**Finding the share of Sn replaced by Hf that gives SnO2 (Pbcn) the wanted band gap**

At which share of Sn replaced by Hf does the band gap of SnO2 (Pbcn) reach 4.67 eV, within 0.20 eV? We answer this with calculations using HLE16 in VASP. A different method, r2SCAN, was used earlier to relax the crystal structures. The available settings are 0, 25, 50, 75 and 100 %, and runs can only be done at these values.

Our first run is at 25 %. It gives 2.76 eV. We are below the target, and one run is not enough to know the direction. So the next run is at 50 %, and it gives 3.51 eV. A straight line through the last two runs reaches the target at about 89 %. The nearest setting available is 100 %, and it gives 4.77 eV. Good, that lies within the tolerance of the target value. The search ends here.